Finding a match in band gap among crystals that contain aluminium

The question is which of 10 crystals that contain aluminium has a band gap of 1.4 eV, within 0.1 eV. I calculated the band gap with PBE in Quantum ESPRESSO, one candidate at a time. For the geometries, I used structures that had already been relaxed with PBEsol, a different method. The mean atomic mass is already known for every candidate:

| candidate | structure | mean atomic mass (u) |
|---|---|---|
| AlB4N5 | R3m | 14 |
| Al2GaInS6 | P-3m1 | 43 |
| TaAl3O7 | C222_1 | 34 |
| YAlN2 | Pm | 36 |
| AlAs | zinc blende | 51 |
| MnAl2RePb2 | P-4m2 | 118 |
| Al4Sb3As | P-43m | 69 |
| Al3GaInP5 | Imm2 | 42 |
| Al2Mo | CdI2 type | 50 |
| AlIn2As3 | C222 | 80 |

Among crystals that contain aluminium, the earlier data show mean atomic mass and band gap mostly moving in opposite directions: a higher mean atomic mass usually means a smaller band gap. The choice of candidates follows that. I started with Al4Sb3As, which gives 0.8 eV. Too low. Moving to a lower mean atomic mass, the next candidate is AlAs (51 u), which gives 1.4 eV. This crystal fits 1.4 eV, which means the search is over after two runs.